The mean nearest-neighbour distance of Si2C3 (I-4m2) is to be brought to 1.8025 Å, within 0.0020 Å, by choice of the shear strain between [110] and [001]. Runs at several settings are calculated with PET-OMAD-S in UPET 0.3.1. The runs are restricted to 0, +1.8, +3.6 and +5.4 %.

A first run at 0 % gives 1.8119 Å.

Too high a value was returned by the first run, made at an extreme setting. This left settings on a single side, of which +3.6 % was taken next. It gave 1.7913 Å.

From a straight line through the last two results, the target is expected near +1.6 %. The run is made at +1.8 % and gives 1.8013 Å.

The target of 1.8025 Å is reached within the tolerance. No further settings were tried.